Volume per atom of In2CdSnAs4 (I-42m) versus share of As replaced by P: search for a target value

Runs with PET-OMat-S in UPET determine at which share of As replaced by P the volume per atom of In2CdSnAs4 (I-42m) comes to 27.599 Å³, within 0.200 Å³. Only the settings 0, 25, 50, 75 and 100 % are accessible to the calculations.

A first run at 25 % gives 28.770 Å³. This lies above the target. To find the direction, a second run is made at 75 %, which gives 27.113 Å³. By linear estimate from the last two runs, the target lies at about 60 %. The run at 50 %, the nearest setting available, gives 27.936 Å³. The target of 27.599 Å³ lies between the results for 50 % and 75 %, which are neighbouring settings, yet neither result is within tolerance. The search ends without a match. The nearest result, 27.936 Å³, comes from 50 %. Linear interpolation places the target at about 60 %.